# Finding the biaxial strain in the (0001) plane that gives SiSe2 (P3_121) a desired minimum direct gap

The question here is at which biaxial strain in the (0001) plane the minimum direct gap of SiSe2 (P3_121) reaches 2.209 eV, within 0.010 eV. Calculations with MS2 in GPAW are used to answer it. All structures were first relaxed with PBEsol and then used as they were. Calculations are available only at the following settings: -1, -0.5, 0, +0.5 and +1 %.

The search opens with a run at 0 %, which gives 2.108 eV.

This is too low, and from one run alone we cannot tell which way to go. A second run at +1 % gives 2.202 eV.

At +1 % we obtain 2.202 eV, which meets the target. The search needed two runs.